One at a time, 10 crystals with the cubic perovskite structure are calculated with PBEsol in FLEUR until one shows an effective electron mass of 0.278 mₑ, within 0.020 mₑ. Structural relaxation preceded these calculations and was done with r2SCAN. Earlier calculations provide the minimum direct gap for every candidate, as collected in the following table.

```
candidate  minimum direct gap (eV)
HfSnO3                         1.7
SrHfO3                         3.9
HfPbO3                         2.4
BaTiO3                         1.9
HfGeO3                         1.8
KGeI3                          0.4
CsPbBr3                        1.6
ZnTlF3                         3.9
ScAlO3                         2.3
TlPbI3                         1.3
```

Since earlier results for crystals with the cubic perovskite structure show a larger minimum direct gap mostly going with a larger effective electron mass, the candidates are chosen accordingly. The search starts with TlPbI3, which gives 0.156 mₑ. With the result below the target, BaTiO3 is chosen for its larger minimum direct gap of 1.9 eV. It gives 0.580 mₑ. On a straight line through the two latest results, the target lies near a minimum direct gap of 1.5 eV. Among the remaining candidates, CsPbBr3 (1.6 eV) is closest and yields 0.206 mₑ. Linear estimation from the last two results suggests a minimum direct gap of about 1.7 eV. Nearest among those left is HfSnO3, with 1.7 eV, which gives 0.240 mₑ. Too low a result calls for a larger minimum direct gap, and HfGeO3, with 1.8 eV, gives 0.273 mₑ. So HfGeO3, with 0.273 mₑ, is the crystal sought, found after five runs.